# The strain along [0001] under uniaxial stress at which NiO2 (CdI2 type) reaches a target transverse strain

For NiO2 (CdI2 type), we search for the strain along [0001] under uniaxial stress that brings the transverse strain to -0.086 %. A result within 0.010 % counts as a match. The method is PET-OMAD-S+D3(BJ), and the program is UPET 0.3.1. Only the following settings are possible for the runs: -3, -1.5, +1.5 and +3 %.

The first run is at +1.5 %. It gives -0.042 %.

The result was too high, so the setting had to change. From physics, a crystal that is stretched in one direction usually shrinks across it. This points to +3 %, which gave -0.084 %.

This result is within the tolerance. The search took two runs in total.